Finding the share of Bi replaced by Sb that gives Bi2Te3 (C2/m) a chosen lattice parameter a

At what share of Bi replaced by Sb does the lattice parameter a of Bi2Te3 (C2/m) reach 7.53 Å, to within 0.01 Å? We answer this with calculations using LDA in CP2K 2026.2. The choice is restricted to 0, 25, 50, 75 and 100 %, since these are the only settings at which a run can be made.

The first run, at 0 %, gives 7.57 Å. Starting at an end of the range gave a value that was too high. That leaves a single direction to search in, and the next choice is 50 %. It yields 7.48 Å.

The last two points, joined by a straight line, reach the target at about 22 %. At 25 %, the nearest setting, the result is 7.53 Å. This result lies within the tolerance, which completes the search.